Which of 9 crystals that contain lithium has a mean nearest-neighbour distance of 2.433 Å, within 0.040 Å? We answer this by calculating one candidate at a time with PBEsol in VASP 6.6.1. The following table gives the known mean atomic mass of the candidates.

```
candidate      structure  mean atomic mass (u)
SrLiO2            P4/mmm                    32
Li2CdSn          Heusler                    61
LiSb2               Cmcm                    83
K7LiS4             P-43m                    34
LiIrF6               R-3                    39
LiCo2Si          Heusler                    38
LiLu4CuAg2S8          Cm                    78
Na3LiCr2O8          Amm2                    22
NaSr6LiIr2O12        R32                    51
```

Among crystals that contain lithium, a higher mean atomic mass mostly goes with a larger mean nearest-neighbour distance, as earlier results show. We use this to choose which candidate to calculate. We begin with Na3LiCr2O8. Result: 1.818 Å. We are below the target and go to a higher mean atomic mass: the calculation for NaSr6LiIr2O12, with a mean atomic mass of 51 u, yields 2.151 Å. From a linear estimate through the two most recent results, the target should lie at a mean atomic mass of about 76 u. The next candidate is LiLu4CuAg2S8, with 78 u, and it gives 2.424 Å. That meets the target of 2.433 Å, so the search stops with this crystal.